Here we search for the biaxial strain in the (001) plane that gives Ta (bcc) a density of states near the Fermi level of 1.301 states/eV per atom, to within 0.004 states/eV per atom. The calculations are done with PBE, using FLEUR. Before these calculations, the crystal structures had been relaxed with PBEsol. Only the following settings are open to us for calculations: 0, +1, +2 and +3 %. Any answer must come from one of these.

Our first calculation is at +1 %, and the result is 1.320 states/eV per atom. So far the value is too high. To learn which way to move, we need a second point, and we take it at +3 %. The result is 1.393 states/eV per atom.

The last step went the wrong way, so the next run is at 0 %, on the other side. It gives 1.304 states/eV per atom. This is within the tolerance, so we stop. In total the search needed three runs.